The target is a net spin moment per atom of 0.416 μB, within 0.020 μB, among 11 crystals of space group P-6m2 that contain nitrogen. The net spin moment per atom is obtained for one candidate at a time from PBE calculations in Quantum ESPRESSO 7.5.

Values of the mean nearest-neighbour distance, known from earlier calculations, are tabulated below for all candidates.

| candidate | mean nearest-neighbour distance (Å) |
|---|---|
| Sc2MnSiN4 | 1.99 |
| NbCrN2 | 2.11 |
| ZrTiN2 | 2.20 |
| TiPbN2 | 2.23 |
| CrW2N3 | 2.14 |
| TaMnN2 | 2.15 |
| Sc2CrSiN4 | 2.00 |
| CrWN2 | 2.13 |
| Ti2TaN3 | 2.18 |
| TiNbN2 | 2.17 |
| MnMoN2 | 2.12 |

The choice is guided by earlier results for crystals of space group P-6m2 that contain nitrogen, in which those with a larger mean nearest-neighbour distance mostly have a smaller net spin moment per atom.

A first calculation for NbCrN2 yields 0.195 μB.

As the value falls short of the target, the next candidate is chosen with a smaller mean nearest-neighbour distance. This is Sc2CrSiN4 (2.00 Å), which yields 0.408 μB.

This crystal is therefore the one sought, and the search ends.